The longitudinal speed of sound is to be 4.095 km/s, within 0.070 km/s, for one of 9 crystals that contain antimony. Candidates are calculated singly with CHGNet 0.3.0, using the chgnet package.

The candidates and their volumes per atom, as found in earlier calculations, are given in the table.

```
candidate,volume per atom (Å³)
BaCd2Sb2 (P-3m1),33.71
AlSb (wurtzite),29.97
FeSbO3 (R3c),12.90
Ni3Cu2SbO8 (R-3m),10.87
MnCuSb (half-Heusler),18.63
Hf2AgSbO6 (R3),15.24
FeSbO4 (I4_1md),11.52
Ga4Sb3As (P-43m),28.27
NaSbO3 (R-3),13.57
```

Earlier results suggest that, for crystals that contain antimony, a larger volume per atom usually comes with a lower longitudinal speed of sound, so we choose accordingly.

The first candidate is MnCuSb. Its longitudinal speed of sound comes out at 3.915 km/s. Too low. We therefore take NaSbO3, whose volume per atom is smaller (13.57 Å³), and obtain 4.481 km/s. A straight line through the last two results puts the target at a volume per atom of about 17.02 Å³. Of those left, Hf2AgSbO6 is nearest (15.24 Å³) and gives 4.145 km/s. The result agrees with the target of 4.095 km/s within the tolerance, so this is the crystal sought.